Matching a wanted work function across sheets that contain cobalt

Among 9 sheets that contain cobalt, one with a work function of 4.68 eV within 0.10 eV is sought. PBEsol calculations in GPAW 26.7.0, one candidate at a time.

Earlier calculations give the mean nearest-neighbour distance of each candidate:

```
candidate   mean nearest-neighbour distance (Å)
CoCl2                                      2.39
CoTe                                       2.45
Cr3CoS4Br4                                 2.35
FeCoO4                                     1.87
CoO2                                       1.86
CoPS3                                      2.15
ZnCoBr4                                    2.55
CoTe2                                      2.51
CoBi2Te4                                   2.84
```

In earlier results for sheets that contain cobalt, mean nearest-neighbour distances and work functions mostly move in opposite directions: a larger mean nearest-neighbour distance usually means a smaller work function. This guides the choice.

First candidate: FeCoO4, 7.47 eV.

The result is too high, which points to a larger mean nearest-neighbour distance. The next candidate is therefore ZnCoBr4, with a mean nearest-neighbour distance of 2.55 Å, and it gives 5.83 eV.

The value is above the target, so the next candidate has a larger mean nearest-neighbour distance. This is CoBi2Te4 (2.84 Å), which gives 4.14 eV.

The results and the search rule point to a mean nearest-neighbour distance between 2.55 Å and 2.84 Å. No untried candidate falls inside that range, so the search stops here. The closest was CoBi2Te4, at 4.14 eV.